Target: a mean nearest-neighbour distance of 2.397 Å, within 0.030 Å. Candidates: 11 crystals of two elements. Method: PBEsol in Quantum ESPRESSO 7.5, one calculation at a time.

Known beforehand: the mean atomic mass of every candidate.

```
candidate           mean atomic mass (u)
VPb3 (Pm-3n)                         168
NiCu (CsCl type)                      61
OsS2 (rutile)                         85
Ti3Pb (P6_3/mmc)                      88
Zn3Au (Cu3Au type)                    98
YSn3 (Cu3Au type)                    111
GeO2 (P4_12_12)                       35
AlIr7 (Fm-3m)                        172
HfTi (C2)                            113
VSe (rock salt)                       65
InNi (WC type)                        87
```

For crystals of two elements, a higher mean atomic mass mostly goes with a larger mean nearest-neighbour distance. We use this to pick the next candidate. The first candidate is GeO2. Its mean nearest-neighbour distance comes out at 1.754 Å. Too low. Next comes a crystal with a higher mean atomic mass, YSn3 (111 u). Result: 3.280 Å. The last two results define a straight line. It meets the target near a mean atomic mass of 67 u. Closest left: VSe, at 65 u, giving 2.598 Å. Linear estimate from the last two results: a mean atomic mass of about 51 u. The nearest remaining candidate is NiCu (61 u). Result: 2.413 Å. The tolerance is met, so this is the crystal we wanted.